We want to find the strain along [110] under uniaxial stress that brings the density of SiO2 (rutile) to 4.26 g/cm³, with a tolerance of 0.01 g/cm³, using PET-OMAD-S calculations in UPET 0.3.1. Only the settings -2, -1, 0, +1 and +2 % are open to calculation, so the search proceeds over this list alone.

A first calculation at 0 % yields 4.23 g/cm³.

So far the value is too low. Since stretching a crystal usually lowers its density, the next setting should lie on the side that corrects this, and we therefore try -1 %, which gives 4.26 g/cm³.

This falls within the tolerance, and with it the search ends after two runs in all.